To find the biaxial strain in the (001) plane at which GeSn3 (P-4m2) attains a density of 5.373 g/cm³, within 0.007 g/cm³, we performed a series of PW91 calculations with VASP. Since runs are possible only at -2.4, -1.6, -0.8 and 0 %, the answer is restricted to these values.

At 0 %, the initial run gives 5.324 g/cm³. It is known that stretching a crystal usually lowers its density. As the current result was too low, this pointed to -1.6 % as the next setting, and the run there gave 5.416 g/cm³.

Drawing a straight line through the last two points suggests that the target is reached at roughly -0.85 %. At the nearest available setting, -0.8 %, the calculation yields 5.369 g/cm³. This is close enough to the target of 5.373 g/cm³ to fall within the tolerance, which ended the search.